Which pressure gives YIr2Si2 (I4/mmm) a maximum zone-centre phonon frequency without LO shift of 518 cm⁻¹, within 2 cm⁻¹? We find out by calculation with r2SCAN in the unnamed code. Runs are available only at 0, 3, 6 and 9 GPa.

The starting point is 0 GPa. There the value is 485 cm⁻¹.

The first run used an extreme setting. Its value is too low. Only settings on one side remain. The next run uses 6 GPa. It gives 518 cm⁻¹. This meets the target. At 6 GPa, the value is 518 cm⁻¹. The search took two runs.